The question here is which of 11 crystals of space group R3 has a band gap of 2.26 eV, within 0.20 eV. The band gap is calculated with MS2 in GPAW 26.7.0, one candidate at a time. The crystal structures had been relaxed beforehand with PBEsol. The mean atomic mass of each candidate is already known and is listed below.

| candidate | mean atomic mass (u) |
|---|---|
| Li2TiWO6 | 34.2 |
| GaIn3O6 | 51.0 |
| ZnCdSn2O6 | 51.1 |
| Li2WGeS6 | 46.3 |
| Al3InO6 | 29.2 |
| LiTa2AgO6 | 57.3 |
| Co4Si3Ge | 49.1 |
| Co4Sb3AsS4 | 67.0 |
| Al2Se3 | 58.2 |
| AlGa2InO6 | 37.7 |
| Sc2AlGaO6 | 28.3 |

In earlier results for crystals of space group R3, the mean atomic mass and the band gap mostly move in opposite directions, those with a higher mean atomic mass having a smaller band gap. We follow this trend in choosing. For Co4Sb3AsS4, the first candidate, the result is 0.91 eV. Since the result is too low, we move to LiTa2AgO6, whose mean atomic mass of 57.3 u is lower. Its result is 2.25 eV. The result agrees with 2.26 eV within the tolerance, so this is the crystal that was sought.